### Search over thickness of a hydrogen-capped film with (100) faces for the minimum direct gap of Si3Ge (Fmm2)

This search looks for the thickness of a hydrogen-capped film with (100) faces at which the minimum direct gap of Si3Ge (Fmm2) comes to 0.931 eV, to within 0.050 eV. LDA calculations, run in CP2K. The available settings are 5.8, 7.8, 9.7 and 11.7 Å, and no others can be run.

The starting run, at 5.8 Å, yields 1.921 eV. Too high on the first run, which already used an extreme setting. The search can only continue on the opposite side. 9.7 Å gives 1.068 eV.

The last step helped but fell short. Going on to 11.7 Å gives 0.906 eV. This result is close enough to 0.931 eV, and the search ends.

The table below lists every run from this entry in order of execution.

\begin{tabular}{lr}
\hline
thickness (Å) & minimum direct gap (eV) \\
\hline
5.8 & 1.921 \\
9.7 & 1.068 \\
11.7 & 0.906 \\
\hline
\end{tabular}